Among 11 crystals that contain oxygen, the task is to identify a crystal whose density equals 3.8 g/cm³ within 0.2 g/cm³. Each candidate in turn is calculated with PBE+U in SIESTA. The mean atomic mass of every candidate is already known and is listed in the following table.

```
candidate            mean atomic mass (u)
ZrO2 (P4_2/nmc)                     41.07
YV2InO8 (I-4)                       36.13
BaSrHf2O6 (Cmmm)                    67.79
Cs2BaV4O12 (P4/mmm)                 42.05
SnSiO4 (F-43m)                      35.13
Mg2SiO4 (spinel)                    20.10
Li2NiP2O7 (Imma)                    20.54
TaAlO4 (P-4m2)                      45.32
Zr2HfPb3O9 (Amm2)                   75.10
InCuW2O8 (P2)                       56.17
Zr2SnPb3O9 (Amm2)                   71.12
```

The choice was guided by a trend seen in earlier results for crystals that contain oxygen, namely that a higher mean atomic mass mostly comes with a higher density.

The search begins with Zr2HfPb3O9, for which the calculation gives 8.4 g/cm³. This is too high, so a crystal with a lower mean atomic mass is tried next: SnSiO4, whose mean atomic mass is 35.13 u. It gives 2.5 g/cm³. A straight line through the last two results puts the target at a mean atomic mass of about 43.94 u. Of the remaining candidates, TaAlO4 comes nearest, with 45.32 u, and it gives 7.5 g/cm³. By a linear estimate from the last two runs, the target lies at a mean atomic mass of about 37.78 u. The calculation for the nearest remaining candidate, YV2InO8 with 36.13 u, gives 5.0 g/cm³. Within the four runs that were made, no crystal reached the target. The remaining window for the mean atomic mass, bounded by 35.13 u below and 36.13 u above, follows from the results and from the rule that directed the search, and none of the untried candidates lies inside it. The nearest value obtained was that of YV2InO8, 5.0 g/cm³.